This section identifies which of 11 crystals that contain sulfur has a band gap of 2.1 eV, within 0.1 eV. We calculated candidates one by one with G0W0@r2SCAN in VASP 6.6.1. All structures were first relaxed with HSE06+D3. The table lists the mean atomic mass of each candidate, which was already known.

| candidate | mean atomic mass (u) |
|---|---|
| V2Pd3S8 (P-3m1) | 52.12 |
| CS2 (rutile) | 25.38 |
| SbS2 (C2/m) | 61.96 |
| W2TeSe2S (P3m1) | 114.21 |
| In8Se5S3 (Cm) | 88.10 |
| HC5SIO (P2_1/c) | 26.22 |
| La2Te2S (R-3m) | 113.02 |
| SnS2 (P6_3mc) | 60.94 |
| Mo4Se7S (R3m) | 80.72 |
| InS (R-3m) | 73.44 |
| Bi2Te2S (R-3m) | 141.04 |

Earlier results for crystals that contain sulfur show that those with a higher mean atomic mass mostly have a smaller band gap. We used this to guide the choice. We began with Bi2Te2S, which gives 0.7 eV. The value is too low. The next candidate, W2TeSe2S, has a lower mean atomic mass of 114.21 u and gives 1.2 eV. A straight line through the last two results points to a mean atomic mass near 65.92 u. The nearest candidate left is SbS2 (61.96 u), and it gives 1.4 eV. The result falls short of the target. V2Pd3S8, with its lower mean atomic mass of 52.12 u, gives 2.1 eV. This crystal meets the target of 2.1 eV, and the search ends.